**Finding the strain along [110] under uniaxial stress that brings Al3InAs4 (P-43m) to a chosen transverse strain**

This search asks which strain along [110] under uniaxial stress gives Al3InAs4 (P-43m) a transverse strain of 0.32 %, to within 0.03 %. Each step is a MACE-MPA-0+D3(BJ) calculation in MACE. Each candidate setting must come from this list: -1, -0.5, +0.5 and +1 %.

A first calculation at -0.5 % yields 0.16 %. The current value is too low. It is known that a crystal that is stretched in one direction usually shrinks across it, so the search shifts to -1 % and finds 0.33 %. The value falls inside the tolerance around the target, which ends the search after two runs.